The question is which of 8 crystals that contain tin has an effective hole mass of 0.57 mₑ, within 0.04 mₑ. The effective hole mass is calculated for one candidate at a time with rSCAN in VASP. The crystal structures had been relaxed with rev-vdW-DF2 before these calculations.

Values of band gap, known for each candidate from previous calculations, are summarised in the following table.

```json
[
  {"candidate": "GeSn7O8", "structure": "Cm", "band gap (eV)": 1.6},
  {"candidate": "MgSn7O8", "structure": "R3m", "band gap (eV)": 0.8},
  {"candidate": "Ge2Sn2TeSe3", "structure": "Pm", "band gap (eV)": 0.6},
  {"candidate": "Ge2Sn2TeSeS2", "structure": "Pm", "band gap (eV)": 0.6},
  {"candidate": "MgSn5O6", "structure": "P4mm", "band gap (eV)": 0.8},
  {"candidate": "Ge2Sn2TeS3", "structure": "Pm", "band gap (eV)": 0.5},
  {"candidate": "Sn3SeS2", "structure": "C2/m", "band gap (eV)": 0.3},
  {"candidate": "Ge2Sn2TeSe2S", "structure": "Pm", "band gap (eV)": 0.6}
]
```

Earlier results for crystals that contain tin show that those with a larger band gap mostly have a larger effective hole mass. This was used to guide the choice of candidates.

1. The search is started with MgSn5O6. Its effective hole mass is found to be 1.20 mₑ.
2. The value lies above the target, and a candidate with a smaller band gap is taken: Sn3SeS2 (0.3 eV), which gives 0.12 mₑ.
3. Following a straight line through the last two results, a band gap of about 0.5 eV should fit. Ge2Sn2TeS3, with 0.5 eV, is the nearest remaining and gives 0.60 mₑ.

The target of 0.57 mₑ is met within the tolerance, so this crystal is the one that was looked for.